This section seeks the strain along [001] under uniaxial stress that brings the volume per atom of MgFeF4 (Cmmm) to 11.951 Å³, within 0.004 Å³. The calculations are done with PBE+U in VASP 6.6.1. Only the settings -2.25, -1.5, -0.75 and 0 % were available for the runs.

The first run, at -2.25 %, gives 11.889 Å³. It is known that stretching a crystal usually gives it more volume. With the present value too low, the next run therefore uses -0.75 %, which yields 11.949 Å³. Since this result is close enough to the target of 11.951 Å³, the search ends.